We want to find the strain along [001] under uniaxial stress at which ZrO2 (P4_2/nmc) has a minimum optical phonon frequency of 106 cm⁻¹, to within 1 cm⁻¹. The calculations use PBEsol in Quantum ESPRESSO 7.5. Keep in mind that the runs are limited to -1, 0, +1 and +2 %.

We start at 0 % and get 115 cm⁻¹.

That is too high, and one run cannot tell us which way to go, so we try +1 % next. It gives 106 cm⁻¹. This is within the tolerance, and no further runs are needed.